This section searches 12 crystals of space group C2 for one with a bulk modulus of 160.39 GPa, within 5.00 GPa, calculating one candidate at a time with MACE-MPA-0 in MACE. Known values of volume per atom, from earlier calculations, are collected in the table below for all candidates.

```
candidate       volume per atom (Å³)
MgZn3Cd2O6                      13.8
GaInTeSe                        31.2
TiWSi2Ge2                       14.6
Zn2Cu4GeSnSe8                   23.3
Zn2HgO3                         14.2
Mo3SiGe5                        15.1
CdSi2PbO7                       13.1
Ti3Al4W9                        15.6
Al2Ga2In2SbAs5                  26.5
Co3NiCu4                        11.4
LaYTa2O8                        13.3
Si3Se2O4                        18.2
```

Since earlier results for crystals of space group C2 show a lower bulk modulus mostly where the volume per atom is larger, the candidates are chosen with this in mind. For CdSi2PbO7, the first candidate, the result is 118.47 GPa. Since the result is too low, the next candidate has a smaller volume per atom. Co3NiCu4, with 11.4 Å³, gives 161.95 GPa. Since the result falls within the tolerance of the target, this crystal is the answer and the search ends.